At which biaxial strain in the (001) plane does the band gap of YSc2In2N5 (Immm) reach 0.95 eV, within 0.01 eV? Calculations with PBE in Quantum ESPRESSO 7.5 are used to find out. Runs can be done only at -0.8, 0, +0.8 and +1.6 %, and at no other settings.

First up is 0 %, giving 1.02 eV. That is above the target, and a single run does not show which way to move, so a second run is made at −0.8 %. It gives 1.03 eV. The last step went the wrong way, so the next run is at +0.8 %, on the other side. It gives 1.01 eV. Since the last step helped but fell short, we continue to +1.6 %. The result is 0.94 eV. Close enough to 0.95 eV, so no further runs are needed. For exactly 0.95 eV, interpolating between the runs gives a setting of about +1.486 %.